## Pressure required for a chosen isotopically pure lattice thermal conductivity at 300 K in Be2C (antifluorite)

We looked for the pressure that brings the isotopically pure lattice thermal conductivity at 300 K of Be2C (antifluorite) to 161.36 W/(m K) (tolerance 3.00 W/(m K)), calculating with PBEsol in Quantum ESPRESSO. We can carry out calculations at 0, 5, 10, 15 and 20 GPa, and at no other settings.

The first run, at 0 GPa, gives 113.57 W/(m K). The opening run used the end setting and fell short. Only one side of the range is left to try, so the next run uses 5 GPa, giving 130.05 W/(m K).

Linearly, the target should lie near 14.5 GPa. The closest setting available is 15 GPa, and it gives 161.71 W/(m K). This is close enough to 161.36 W/(m K), and the search ends after three runs.